# Locating a crystal with a specified mean nearest-neighbour distance among crystals of four elements

Of 13 crystals of four elements, the aim was to identify one with a mean nearest-neighbour distance of 2.5636 Å, to within 0.0300 Å. The mean nearest-neighbour distance was obtained with LDA in SIESTA, candidate by candidate.

The following table lists the known mean atomic mass of each candidate.

\begin{tabular}{lrr}
\hline
candidate & structure & mean atomic mass (u) \\
\hline
Ge2Sn2Te3Se & Pm & 105.56 \\
AgBiPI & R3m & 118.68 \\
ScSbTe2Se & C2/m & 100.18 \\
Sc2Cd3SnO8 & Cm & 48.13 \\
InCuSnO4 & Imma & 51.58 \\
InAuTeS & R3m & 117.86 \\
AlPd3Bi2Br2 & I-4m2 & 115.50 \\
Sr2ZrHfO6 & P4/mbm & 54.09 \\
Al5Sb2As2P & R3m & 55.92 \\
MgCoNi2C & P4/mmm & 42.53 \\
Mg4SiGeO8 & P3m1 & 23.28 \\
Al2GaSb2As & P3m1 & 73.69 \\
ZnInAsTe & R3m & 95.68 \\
\hline
\end{tabular}

Earlier results for crystals of four elements showed that those with a higher mean atomic mass mostly had a larger mean nearest-neighbour distance, and this guided the choice of candidates.

The calculation for Al5Sb2As2P, the first candidate, gave 2.4774 Å. As the result lay below the target, Al2GaSb2As was taken next for its higher mean atomic mass of 73.69 u, and it gave 2.5459 Å. This was the crystal that had been sought, and the search ended there.